Task: find the biaxial strain in the (001) plane that brings the in-plane stress of Sc2GeTe2Se2 (I-4m2) to -1.431 GPa. The result may deviate by 0.300 GPa. We compute with LDA in CP2K 2026.2. We can run the calculation at -1.6, -0.8, +0.8 and +1.6 %, and at no other setting.

The first run is at +0.8 %. It gives 1.340 GPa. The value so far is too high. We know that more stretching needs more tensile stress. The next setting is therefore -0.8 %. It gives -1.443 GPa. This is close enough. The search is complete after two runs. An interpolation between the runs puts exactly -1.431 GPa at about -0.793 %.